**Finding the pressure at which RuSb2 (Pnnm) reaches a given shortest interatomic distance**

The task is to determine the pressure that brings the shortest interatomic distance of RuSb2 (Pnnm) to 2.607 Å, allowing a deviation of 0.001 Å. Each run is a PBEsol calculation in the unnamed plane-wave code. Consider only 0, 0.3, 0.7 and 1.5 GPa, since runs at any other setting are not possible here.

At 0.3 GPa, the calculation yields 2.615 Å. The value so far is too high. Since pressure usually brings the atoms closer together, the next setting is 0.7 GPa. It gives 2.612 Å.

A straight line through the last two runs reaches the target at about 1.37 GPa. The nearest available setting is 1.5 GPa, which gives 2.607 Å. The value is accepted. In total, three runs were made.